I look among 15 films with (110) faces for one with an ionisation energy of 6.771 eV within 0.100 eV, calculating each candidate in turn with PBEsol in GPAW.

The band gap of each candidate is known from earlier calculations and is listed below.

| candidate | crystal structure | film | band gap (eV) |
|---|---|---|---|
| Sb2AsS2(110) | C2/m | 7.3 Å | 1.0 |
| InN(110) | zinc blende | 7.0 Å | 0.7 |
| BaSrBiCl(110) | P4/mmm | 9.9 Å | 0.3 |
| ScAlN2(110) | P4/mmm | 6.4 Å | 1.3 |
| Pb4Se3S(110) | P4/mmm | 9.1 Å | 0.6 |
| Ga2GeTe(110) | I-42d | 16.8 Å | 0.5 |
| Mg3Zn2O5(110) | – | 7 Å, Zn at the surface | 1.0 |
| Nb2O5(110) | C2/m | 11.0 Å | 2.4 |
| K4NiPtH4(110) | P4/mmm | 5.7 Å | 0.4 |
| HfGeTe4(110) | Cmc2_1 | 11.5 Å | 0.6 |
| Cu4SeO(110) | P-43m | 6.6 Å | 0.6 |
| ZrNF(110) | half-Heusler | 3.6 Å | 3.5 |
| ZnSnSbP(110) | – | 9 Å, P at the surface | 0.3 |
| NaNO2(110) | Imm2 | 5.9 Å | 2.7 |
| SiS2(110) | I-42d | 11.7 Å | 2.4 |

In earlier results for films with (110) faces, the ionisation energy mostly rises with the band gap, so a larger band gap points to a higher ionisation energy. I picked candidates on that basis.

1. The first candidate is Cu4SeO(110), with an ionisation energy of 5.205 eV.
2. Since the value is below the target, I choose Nb2O5(110), whose band gap is larger at 2.4 eV. Its result is 6.727 eV.

With this result, the search is complete. This is the crystal I was after.